Our task is to find, among 12 crystals of two elements, a crystal whose maximum zone-centre phonon frequency without LO shift equals 311 cm⁻¹ within 6 cm⁻¹. Calculations with PET-OMat-S in UPET are carried out for one candidate at a time. The mean nearest-neighbour distance of each candidate is known from earlier calculations and is listed in the following table.

\begin{tabular}{lrr}
\hline
candidate & structure & mean nearest-neighbour distance (Å) \\
\hline
Cu2S & P4\_32\_12 & 2.29 \\
Ga3Ge2 & P4/mbm & 2.72 \\
NiMo5 & P-6m2 & 2.69 \\
CoMo3 & P4/mmm & 2.67 \\
TiF2 & fluorite & 2.25 \\
Ag3Sb & Cu3Au type & 3.03 \\
InP & zinc blende & 2.58 \\
GaCo & CsCl type & 2.50 \\
LuSe & rock salt & 2.82 \\
MoN & WC type & 2.19 \\
TaNb & CsCl type & 2.87 \\
YAs & rock salt & 2.92 \\
\hline
\end{tabular}

The choice is guided by a tendency seen in earlier results for crystals of two elements: a larger mean nearest-neighbour distance mostly goes with a lower maximum zone-centre phonon frequency without LO shift.

1. We begin with TiF2, for which the calculation gives 326 cm⁻¹.
2. The value lies above the target, which points to a crystal with a larger mean nearest-neighbour distance. For Cu2S, with 2.29 Å, the result is 311 cm⁻¹.

This meets the requirement, and the search is complete after two runs.